The search covers 13 crystals of space group I-42d that contain selenium. Sought: a maximum zone-centre phonon frequency without LO shift of 195.3 cm⁻¹ within 6.0 cm⁻¹, calculated with PET-OMat-S in UPET, one candidate per run.

Mean nearest-neighbour distance of each candidate, from earlier calculations:

| candidate | mean nearest-neighbour distance (Å) |
|---|---|
| InAgSe2 | 2.653 |
| Hg2SeS | 2.632 |
| CuBSe2 | 2.175 |
| InCuSe2 | 2.496 |
| AlAgSe2 | 2.487 |
| TlCuSe2 | 2.512 |
| MgZnSe2 | 2.517 |
| SnSe2 | 2.577 |
| GaCuSe2 | 2.439 |
| NaGaSe2 | 2.561 |
| ScCuSe2 | 2.490 |
| GeSe2 | 2.401 |
| LiGaSe2 | 2.475 |

Guide for the search: in crystals of space group I-42d that contain selenium, earlier results pair a larger mean nearest-neighbour distance mostly with a lower maximum zone-centre phonon frequency without LO shift.

1. First run on LiGaSe2: 332.6 cm⁻¹.
2. A larger mean nearest-neighbour distance should lower the result. Candidate Hg2SeS (2.632 Å) gives 237.5 cm⁻¹.
3. Since the value is above the target, InAgSe2 follows, with its larger mean nearest-neighbour distance of 2.653 Å. It gives 191.9 cm⁻¹.

That matches the target within tolerance. The search ends with this crystal.